At which pressure does the band gap of O (C2/m) come to 1.223 eV, within 0.020 eV? Calculations with r2SCAN, run in VASP, are used to settle this. The structures used here were relaxed beforehand with r2SCAN+D3(BJ), a separate method from the one used for the properties. Calculations are limited to a fixed set of settings, namely 0, 1.5, 3, 4.5 and 6 GPa.

Starting at 6 GPa, the workflow obtains 0.813 eV. With the starting setting at the edge of what is available and its result below the target, the search can only proceed in one direction. It moves to 4.5 GPa, where the calculation returns 0.896 eV. The linear estimate from the last two runs is about -1.4 GPa. Taking the nearest available setting, 0 GPa, the calculation gives 1.229 eV. The result is within the tolerance, so the workflow accepts it and stops the search.